# Which crystal fits? A target shear modulus among crystals that contain tantalum

There are 11 crystals that contain tantalum to choose from. We look for one with a shear modulus of 123 GPa, within 4 GPa. The shear modulus is calculated with MACE-MPA-0 in MACE, one candidate at a time.

Previous calculations provide the volume per atom for all candidates. They are listed in the following table.

| candidate | structure | volume per atom (Å³) |
|---|---|---|
| HfTa3C2 | P6_3/mmc | 14.26 |
| Ta3NbC2 | P2_1/m | 13.89 |
| TaCrAlC | P6_3mc | 12.97 |
| LuTaO4 | P2_1 | 11.83 |
| TaAlCuAg | F-43m | 15.44 |
| Ta4FeTe4Se4 | F-43m | 24.93 |
| TaNbCN | P4/mmm | 11.07 |
| Li5TaSe5 | C2/m | 21.34 |
| Hf2TaIrO8 | Cmm2 | 12.23 |
| Sc2TaNbO8 | P1 | 12.12 |
| Ta3Nb4VC2N6 | Cm | 10.87 |

Earlier data on crystals that contain tantalum help here. In these, the shear modulus is mostly lower where the volume per atom is larger. This tells us which candidate to try.

We begin with Sc2TaNbO8, which gives 69 GPa. This is too low. So we pick a crystal with a smaller volume per atom: TaNbCN, with 11.07 Å³. It gives 112 GPa. We are below the target. Next is Ta3Nb4VC2N6, with a smaller volume per atom of 10.87 Å³. Its result is 125 GPa. The tolerance is met. We have found the crystal we were looking for.